**The band gap of NaBr (rock salt) as a function of pressure**

The aim is the pressure that brings the band gap of NaBr (rock salt) to 7.224 eV within 0.030 eV. The calculations use G0W0@PBE in ABINIT 10.8.3. Structural relaxation had been carried out with PBEsol before the present calculations. Calculations are available only at 0, 2, 4 and 6 GPa.

The first run, at 0 GPa, gives 6.646 eV.

At the extreme setting the first result was too low, which leaves settings on one side only. The next run, at 4 GPa, gave 7.050 eV.

A straight line through the last two runs reaches the target at about 5.7 GPa. The nearest available setting, 6 GPa, gives 7.230 eV.

With this, the search for 7.224 eV is complete after three runs.